### Which of the crystals of space group P-3m1 has the wanted formation energy

This search covers 9 crystals of space group P-3m1. The target is a formation energy of −0.282 eV/atom, within 0.060 eV/atom, and each candidate gets its own SevenNet-0 run in SevenNet 0.13.0.

We already have the mean nearest-neighbour distance of every candidate from earlier calculations. The table shows them.

```
candidate   mean nearest-neighbour distance (Å)
Fe8Ni3Cu                                  2.516
BaSr2Nb3O9                                2.217
Hf2MoCN2                                  2.241
BaGa3Sn2                                  3.022
NiMo2                                     2.698
Nb4BCS2                                   2.330
AlCoRh2                                   2.512
Sc3C2Br                                   2.382
ZrHf2CN2                                  2.299
```

Earlier results for crystals of space group P-3m1 show that a larger mean nearest-neighbour distance mostly goes with a higher formation energy. This guides the choice. We calculate Fe8Ni3Cu first and get 0.029 eV/atom. This is too high, so we pick a crystal with a smaller mean nearest-neighbour distance: AlCoRh2, at 2.512 Å. It gives −0.272 eV/atom. The result meets the target of −0.282 eV/atom, so this is our crystal.